At which biaxial strain in the (100) plane does the density of Ti2Nb2CN3 (Pmmm) equal 6.868 g/cm³, within 0.010 g/cm³? PET-OMAD-S calculations in UPET 0.3.1 are used to answer this. Runs are available at -1, 0, +1 and +2 % and at no intermediate or further settings.

The first calculation is done at +2 % and gives 6.700 g/cm³. The result so far is too low. Since stretching a crystal usually lowers its density, the next run used +1 %, which gave 6.788 g/cm³. From the last two runs, a linear estimate gives roughly +0.1 %. The next run is therefore at 0 %, the nearest possible setting, and gives 6.873 g/cm³. Since this is close enough to 6.868 g/cm³, the search is complete.